**Selecting, from crystals that contain tantalum, a crystal of given density**

Which of 12 crystals that contain tantalum has a density of 5.8 g/cm³, within a tolerance of 0.4 g/cm³? To answer this, the density of individual candidates is calculated in turn with PBE in VASP.

The mean atomic mass of each candidate is already known and is listed in the following table.

<table>
<tr><th>candidate</th><th>structure</th><th>mean atomic mass (u)</th></tr>
<tr><td>TaW2</td><td>I4/mmm</td><td>182.88</td></tr>
<tr><td>TiTaRu2</td><td>Heusler</td><td>107.74</td></tr>
<tr><td>TiTaRe2</td><td>P4mm</td><td>150.31</td></tr>
<tr><td>TiTa2Nb2MoN6</td><td>P-6</td><td>64.63</td></tr>
<tr><td>Ta2WMoSi8</td><td>C222</td><td>72.20</td></tr>
<tr><td>TaWN2</td><td>P3m1</td><td>98.20</td></tr>
<tr><td>Ta7WCN5</td><td>Amm2</td><td>109.47</td></tr>
<tr><td>TaSbSe5</td><td>Cmcm</td><td>99.65</td></tr>
<tr><td>TaCr2CN2</td><td>Amm2</td><td>54.16</td></tr>
<tr><td>Ta5NbC2N4</td><td>Cm</td><td>89.81</td></tr>
<tr><td>TaNbB2</td><td>R-3m</td><td>73.87</td></tr>
<tr><td>LaTaSiGeO8</td><td>I-4m2</td><td>45.71</td></tr>
</table>

For crystals that contain tantalum, previous results suggest that the mean atomic mass and the density tend to rise together: those with a higher mean atomic mass mostly have a higher density. This serves as a guide in the present search.

The search begins with Ta5NbC2N4, for which the calculation gives 12.7 g/cm³. The result is above the target, which points to a crystal with a lower mean atomic mass. For LaTaSiGeO8, with a mean atomic mass of 45.71 u, the value obtained is 6.0 g/cm³. The result matches the target of 5.8 g/cm³ within the tolerance, so this crystal is identified as the one sought.